**Adjusting biaxial strain in the (001) plane to reach a target density in HfSn3O8 (P2/m)**

Target for this search: a density of 7.097 g/cm³ for HfSn3O8 (P2/m), within 0.010 g/cm³, set by choosing the biaxial strain in the (001) plane. The runs are done with PBE in CP2K. For now, the runs are limited to the settings -1.2, 0, +1.2 and +2.4 %.

At −1.2 %, the first result is 7.262 g/cm³. The value so far is too high. Because stretching a crystal usually lowers its density, the next run uses +1.2 %, which gives 7.131 g/cm³. Next comes +2.4 %, further along the same direction, because the last step was too small. The result is 7.069 g/cm³. At this point the search stops with no setting inside the tolerance. For the neighbours +1.2 % and +2.4 % the results enclose 7.097 g/cm³, and the nearer one is +2.4 %, with 7.069 g/cm³. Drawing a straight line between the two results gives about +1.9 % for the target.